Calculations with PBEsol in VASP were made to find at which biaxial strain in the (001) plane the density of Ge2PNO (Cc) would come to 4.095 g/cm³, with a tolerance of 0.010 g/cm³. No settings other than 0, +1.2, +2.4 and +3.6 % could be used for the runs.

The value obtained in the first run, at 0 %, was 4.182 g/cm³. The value obtained so far was too high. Since stretching a crystal usually lowers its density, the next run used +2.4 %, which gave 4.005 g/cm³. The last two runs, joined by a straight line, pointed to about +1.2 %. The next run was therefore made at +1.2 %, the nearest setting available, and gave 4.091 g/cm³. It fell within the tolerance, so the search stopped at this point.